Which of 14 crystals of space group I4/mmm that contain oxygen reaches a volume per atom of 19.5 Å³ within 0.9 Å³? We answer this by calculating each candidate in turn with PBE in VASP.

Each candidate comes with a known mean atomic mass, listed below.

```
candidate  mean atomic mass (u)
GeSn2O2                    68.4
Li2TaO3                    40.5
Na2Nb2O                    49.6
Zn2HO4                     28.0
Mg3Zn2O5                   28.4
Mg2Te3O                    74.6
MnO3                       25.7
LaGdO2                     82.0
Ca5O                       36.1
MgTl2O2                    93.0
Mg5O                       22.9
Nb3Si2O                    58.5
HfSi2O6                    36.7
Lu4ZrO                    134.5
```

Earlier results for crystals of space group I4/mmm that contain oxygen show that those with a higher mean atomic mass mostly have a larger volume per atom. This guides the choice of candidates. We begin with Lu4ZrO, which gives 25.9 Å³. The result exceeds the target. We therefore pick LaGdO2, whose mean atomic mass is lower at 82.0 u, and obtain 21.9 Å³. From a linear estimate, the target lies at a mean atomic mass of about 50.5 u. Among the candidates left, Na2Nb2O is closest with 49.6 u, giving 19.4 Å³. The search ends with Na2Nb2O, at 19.4 Å³, after three runs.